Among 12 films that contain oxygen, I looked for one with a band gap of 3.528 eV, within 0.200 eV, calculating the band gap with PBE+D4 in CP2K for one candidate at a time.

Earlier calculations provide the mean nearest-neighbour distance for all of the candidates, which I list here.

| candidate | crystal structure | film | mean nearest-neighbour distance (Å) |
|---|---|---|---|
| Al2O3(0001) | R-3c | 4.3 Å | 1.742 |
| SiO2(001) | rutile | 5.4 Å | 1.680 |
| MgO(11-20) | P6_3/mmc | 5.2 Å | 2.001 |
| Bi2TeO2(101) | I4/mmm | 11.5 Å | 2.446 |
| Bi2SeO2(101) | I4/mmm | 7.5 Å | 2.344 |
| CaSO4(110) | F-43m | 9.0 Å | 1.605 |
| Zn3TeO2(10-10) | – | 8 Å, Te at the surface | 2.081 |
| Zn3SO2(10-10) | – | 8 Å, S at the surface | 2.015 |
| KBrO3(11-20) | R3m | 14.8 Å | 1.931 |
| Li2In2S3O(11-20) | – | 8 Å, O at the surface | 2.210 |
| Zn3SeO2(10-10) | – | 8 Å, Se at the surface | 2.039 |
| ZnO(10-10) | – | 8 Å, O at the surface | 1.919 |

For films that contain oxygen, earlier results indicate that the band gap is mostly smaller where the mean nearest-neighbour distance is larger. The choice of candidates followed this.

For Li2In2S3O(11-20), the first candidate, the result was 2.281 eV. To bring the value up, the next crystal needed a smaller mean nearest-neighbour distance. I took Zn3SO2(10-10), with 2.015 Å, and the result was 0.000 eV. This went against the rule of thumb: with Zn3SO2(10-10), the value moved further from the target. Evidently the mean nearest-neighbour distance is not the only factor, and I continued. As the value was too low, I moved to CaSO4(110), whose mean nearest-neighbour distance of 1.605 Å is smaller. It gave 3.918 eV. Joining the last two results by a straight line suggests a mean nearest-neighbour distance of about 1.646 Å. I took SiO2(001) (1.680 Å), the nearest of those left, and obtained 4.484 eV. Against the rule of thumb, SiO2(001) took the value away from the target, which shows that the mean nearest-neighbour distance is not all that counts. The search continued from there. To bring the value down, the next crystal needed a larger mean nearest-neighbour distance. I took Al2O3(0001), with 1.742 Å, and the result was 3.574 eV. This is the crystal sought. The search took five runs in total.